At which share of W replaced by Mo does the shear modulus of WO3 (P6/mmm) come to 93.8 GPa, within 0.6 GPa? The search answers this with SevenNet-l3i5 calculations in SevenNet. Calculations are available only at 0, 33.3, 66.7 and 100 %.

At 100 %, the first run gives 88.9 GPa. The first run used an extreme setting. Its value was too low. Only settings on one side remain. The next run uses 33.3 %. It gives 98.0 GPa. By a straight line through the last two results, the target lies at about 64 %. Of the available settings, 66.7 % is nearest. It yields 93.8 GPa. The tolerance is met. The search took three runs in total.